At which share of In replaced by Al does the volume per atom of In4Sb3As (P-43m) come to 27.6 Å³, within 0.3 Å³? I answered this with calculations using r2SCAN in the unnamed plane-wave code. Only 0, 25, 50, 75 and 100 % can be used as settings.

The first run, at 25 %, gives 31.9 Å³. The first result exceeds the target. To find out which way to go, I made a second run at 75 % and obtained 29.0 Å³. A linear estimate from the last two points gives about 99 %, so I chose the nearest available setting, 100 %. This yields 27.7 Å³. That is close enough to the target of 27.6 Å³, and no further runs were needed.